### Locating a target change in volume per atom for Hf3TiB4 (Cmmm) by scanning the pressure

This work finds, by r2SCAN calculations with VASP, the pressure for which the change in volume per atom of Hf3TiB4 (Cmmm) equals −4.46 % to within 0.20 %. Runs are available at 3, 6, 9 and 12 GPa and at no intermediate values.

We start at 6 GPa and obtain −3.13 %. This is too high, and one run does not indicate the direction, so a second run at 12 GPa follows. It gives −5.85 %. A straight line through the last two runs reaches the target near 8.9 GPa. The nearest available setting, 9 GPa, gives −4.54 %. This value is within the tolerance, and the search stops here after three runs.